Which of 9 crystals that contain selenium has a minimum direct gap of 0.658 eV within 0.060 eV? The minimum direct gap is calculated with PBEsol in FLEUR, one candidate at a time. Before the calculations, each structure was relaxed with r2SCAN. The mean atomic mass of each candidate is already known:

| candidate | structure | mean atomic mass (u) |
|---|---|---|
| TaCu3Se4 | P-43m | 86 |
| Cu2Se | Pn-3m | 69 |
| MgSe | R3m | 52 |
| Mg3ZnSe4 | P4/mmm | 57 |
| Ge2TeSe | Cm | 88 |
| Pb5SeS4 | C2/m | 124 |
| GaCuSiSe4 | I-4 | 68 |
| BaCu2Se2 | I4/mmm | 84 |
| Na2Se | antifluorite | 42 |

For crystals that contain selenium, earlier results indicate that the minimum direct gap is mostly smaller where the mean atomic mass is higher. This guides the choice. For the first candidate, TaCu3Se4, the minimum direct gap is 2.011 eV. This is too high, so a crystal with a higher mean atomic mass follows: Pb5SeS4 (124 u), which gives 0.323 eV. Too low. The next candidate has a lower mean atomic mass: Ge2TeSe, at 88 u, gives 0.640 eV. This crystal matches the target of 0.658 eV within tolerance and is the one sought, found after three runs.